Of 16 crystals that contain arsenic, one is sought whose density is 6.2 g/cm³, within 0.2 g/cm³. Runs use PBEsol in the unnamed plane-wave code, one candidate after another. The candidates, with their known mean atomic mass:

```
candidate,structure,mean atomic mass (u)
KMnIrAs2,I-4m2,87
Al5Ga3Sb4As4,Cm,71
Al2In2Sb3As,Cmm2,90
MnInAsSe,R3m,81
LaMnBiAs,I4/mmm,119
In2B3As2P3,R3m,50
AlIn5AsP5,P3m1,69
SrNiAgAs2,I-4m2,81
Cs3As5O9,P31m,54
GaSbAsN,Pmm2,70
Sc5As4Se,I4/m,60
Mg3Cu3As4,P-43m,56
ZnBiAsSe,R3m,107
Mg2AsH,P4/mmm,31
VAsH,Cmmm,42
Ta5Sb3As,Cm,149
```

Earlier results for crystals that contain arsenic show that those with a higher mean atomic mass mostly have a higher density. This guides the choice here, though the rule is drawn from crystals that contain arsenic only.

The first candidate is MnInAsSe, with a density of 5.1 g/cm³.

Below the target, so the search moves to a higher mean atomic mass. Al2In2Sb3As, with 90 u, gives 5.0 g/cm³.

For Al2In2Sb3As, the result moved away from the target rather than towards it. Mean atomic mass is therefore not the whole story. The search continues. Since the value is too low, LaMnBiAs is chosen for its higher mean atomic mass of 119 u. Its result is 8.5 g/cm³.

Linear estimate from the last two results: a mean atomic mass of about 100 u. The closest remaining candidate is ZnBiAsSe, at 107 u. It gives 6.2 g/cm³.

This is the crystal in question, and the search ends.